This search determines which of 12 crystals of space group C2 reaches a formation energy of −2.62 eV/atom within 0.10 eV/atom. The formation energy is obtained with PBEsol in VASP, for one candidate per run.

Values of mean nearest-neighbour distance for all candidates are available from earlier calculations and are given in the table.

| candidate | mean nearest-neighbour distance (Å) |
|---|---|
| Lu3Y3Ta2O14 | 2.079 |
| TiC2O6 | 1.421 |
| Na3Al2AgB2S8 | 2.159 |
| Na4SiCS6 | 2.200 |
| Ba4Si5Ge3 | 2.695 |
| Zn3Si2GeP6 | 2.293 |
| LuYGe2O7 | 1.838 |
| AlIn3Cu2Au2Te8 | 2.629 |
| Co6AsP | 2.231 |
| CsRbZrI3Br3 | 2.920 |
| Ta2NbAl2W3 | 2.592 |
| CaAlInTe2S2 | 2.456 |

For crystals of space group C2, earlier results indicate that mean nearest-neighbour distance and formation energy mostly rise together: a larger mean nearest-neighbour distance goes with a higher formation energy. This relation is used to select candidates. The first candidate is CaAlInTe2S2. Its formation energy is −0.91 eV/atom. To lower the result, LuYGe2O7 is chosen, whose mean nearest-neighbour distance is smaller (1.838 Å). Its value is −2.69 eV/atom. This crystal meets the criterion, which concludes the search.